The pressure at which the mean nearest-neighbour distance of Si3Ge2SnC2 (Pm) reaches 2.055 Å, within 0.005 Å, is determined from rev-vdW-DF2 calculations performed with CP2K. The search was confined to the discrete settings 0, 5, 10, 15 and 20 GPa.

The search is started at 20 GPa, where 2.013 Å is obtained.

Because pressure usually brings the atoms closer together and the current value was too low, 10 GPa was chosen for the next run, giving 2.053 Å.

This result is within the tolerance, so the search was concluded.